This memo records a search for the share of O replaced by S at which Ca3SiO (Imma) has a distance to the site's neighbours of 2.6222 Å, within 0.0100 Å, using r2SCAN in the unnamed code. The accessible settings are limited to 0, 8.33, 12.5 and 25 %.

The first run, at 25 %, gives 2.6422 Å. The first run used an end setting of the range and the result was too high. Only settings on one side remain. The next run uses 8.33 %, which gives 2.5796 Å. The target lies between the results at 8.33 % and 25 %, so the next run is at 12.5 %, between the two. It gives 2.5880 Å. The results for the adjacent settings 12.5 % and 25 % enclose 2.6222 Å, yet each lies outside the tolerance. The closest result belongs to 25 % and amounts to 2.6422 Å. Joining the two results by a straight line gives an estimate of about 20.4 % for the target.